Finding the share of Sn replaced by Nb that gives SnS2 (single layer) a wanted mean nearest-neighbour distance

At which share of Sn replaced by Nb does the mean nearest-neighbour distance of SnS2 (single layer) reach 2.56 Å, within 0.01 Å? We answer this with PBE calculations in SIESTA. Only the settings 0, 25, 50, 75 and 100 % are available for runs.

Start with 100 %: the result is 2.49 Å. The first result, taken at an end of the range, was too low. That leaves settings on one side only, so we go on with 75 %, which yields 2.51 Å. The step helped but was too short. Continuing to 50 % gives 2.52 Å. Right direction, but not far enough. The next run, at 25 %, gives 2.56 Å. That is close enough to 2.56 Å, so we stop.